The question here is at which strain along [1-100] under uniaxial stress the volume per atom of GaIn3P4 (P3m1) reaches 24.87 Å³, within 0.02 Å³. Calculations with SevenNet-0 in SevenNet are used to answer it. Calculations are available only at the following settings: -1, 0, +1 and +2 %.

Starting at 0 %, the result is 24.97 Å³. With the result too high, we can rely on a simple physical fact: stretching a crystal usually gives it more volume. The setting that this suggests next is −1 %, and it gives 24.86 Å³. With that, the target is met within the tolerance, and the search ends.